This search looks for the biaxial strain in the (0001) plane at which the band gap of ZnSnO3 (R3c) comes to 1.13 eV, to within 0.01 eV. PBE calculations, run in VASP 6.6.1. The available settings are -3.6, -2.4, -1.2 and 0 %, and no others can be run.

Starting at 0 %: 1.05 eV. Too low on the first run, which already used an extreme setting. The search can only continue on the opposite side. -2.4 % gives 1.13 eV. The target is met within tolerance after two runs. No further runs.